## The minimum direct gap across crystals of space group Pm: looking for a given value

This section searches 10 crystals of space group Pm for one with a minimum direct gap of 2.8 eV. A deviation of 0.1 eV is allowed. Each candidate is calculated separately with PBEsol in Quantum ESPRESSO. For each candidate, the formation energy is already known from earlier work. The table shows these values.

| candidate | formation energy (eV/atom) |
|---|---|
| KAgH2O2 | -0.903 |
| SiGe4SnN8 | -0.248 |
| Zr2HfPb3O9 | -2.579 |
| NaLiHf4Bi2O12 | -2.739 |
| Ga2Sb2As3P | -0.065 |
| K2TaNbO6 | -2.686 |
| K2S3N2O3 | -0.526 |
| Sc2Al3Ga3N8 | -1.176 |
| TiCdH2O4 | -1.869 |
| Zn4Te2SeS | -0.509 |

Among crystals of space group Pm, a higher formation energy mostly goes with a smaller minimum direct gap. This is known from earlier results. It helps us choose the next candidate.

1. The first crystal to be calculated is Zn4Te2SeS. It gives 0.3 eV.
2. This result is too low. So the next candidate should have a lower formation energy. I chose NaLiHf4Bi2O12, with a formation energy of -2.739 eV/atom. It gives 3.6 eV.
3. The last result is above the target. So I looked for a higher formation energy. TiCdH2O4 has a formation energy of -1.869 eV/atom and gives 2.6 eV.
4. The result falls short of the target. The next crystal needs a lower formation energy. Zr2HfPb3O9 fits this with -2.579 eV/atom. Its result is 2.8 eV.

This crystal meets the target. No further candidates need to be checked.